# Matching a target c-axis phonon-limited hole mobility at 300 K within crystals that contain gallium

Using PBEsol in Quantum ESPRESSO 7.5, candidates among 9 crystals that contain gallium are calculated one by one until one has a c-axis phonon-limited hole mobility at 300 K within 8 cm²/(V s) of 101 cm²/(V s). For the mobility, the bands were fitted to HSE06 in VASP, and the electron–phonon couplings come from a GGA in Quantum ESPRESSO. Earlier calculations give the following values of band gap for the candidates.

| candidate | structure | band gap (eV) |
|---|---|---|
| ScGaIn2N4 | R-3m | 1.155 |
| ScGaInN3 | P3m1 | 1.564 |
| ScGa2N3 | I-4m2 | 1.879 |
| AlGa2N3 | P-3m1 | 1.585 |
| GaP | wurtzite | 1.296 |
| GaBP2 | R3m | 0.295 |
| Sc2AlGaN4 | R3m | 0.666 |
| GaInP2 | P-4m2 | 0.902 |
| Al2GaBN4 | I-42m | 2.973 |

Earlier results for crystals that contain gallium show that those with a larger band gap mostly have a lower c-axis phonon-limited hole mobility at 300 K. This guides the choice of the next candidate.

First comes AlGa2N3. Its c-axis phonon-limited hole mobility at 300 K is 63 cm²/(V s).

That is too low, so a crystal with a smaller band gap comes next: GaP, with a band gap of 1.296 eV. It gives 171 cm²/(V s).

Next comes ScGaInN3, whose band gap of 1.564 eV is nearest to 1.483 eV, where a straight line through the last two results reaches the target. It gives 104 cm²/(V s).

Since this result meets the target within the tolerance, this crystal is the answer.